## Density of Ti3Al2Mo3C4 (P3m1) as a function of pressure

Target: a density of 6.04 g/cm³ (within 0.01 g/cm³) for Ti3Al2Mo3C4 (P3m1). The pressure is varied and each setting is calculated with r2SCAN in VASP. The answer is limited to the computed settings, which are 0, 2.5, 5, 7.5 and 10 GPa.

At 0 GPa, the starting point, the result is 5.97 g/cm³. The current result is too low, and pressure raises the density. The search therefore moves to 5 GPa. This gives 6.11 g/cm³. A straight line through the last two runs reaches the target at about 2.5 GPa. The nearest available setting, 2.5 GPa, gives 6.04 g/cm³. This satisfies the tolerance. No more settings are tried.